### Finding the biaxial strain in its plane that brings Bi3SbTe6 (single layer) to a chosen minimum direct gap

This search asks which biaxial strain in its plane gives Bi3SbTe6 (single layer) a minimum direct gap of 1.136 eV, to within 0.007 eV. Each step is a PBEsol calculation in VASP 6.6.1. Each candidate setting must come from this list: -3, -1.5, 0, +1.5 and +3 %.

We start at 0 % and obtain 1.120 eV. That is too low, and one run does not show which way to go, so we try -3 %. It gives 1.190 eV.

The target lies between the results at -3 % and 0 %, so we try -1.5 % in between. It gives 1.141 eV. This result lies close enough to the target of 1.136 eV, and the search ends after three runs.

Every run mentioned so far appears in the table below, listed in the order it took place.

| strain (%) | minimum direct gap (eV) |
|---|---|
| 0 | 1.120 |
| -3 | 1.190 |
| -1.5 | 1.141 |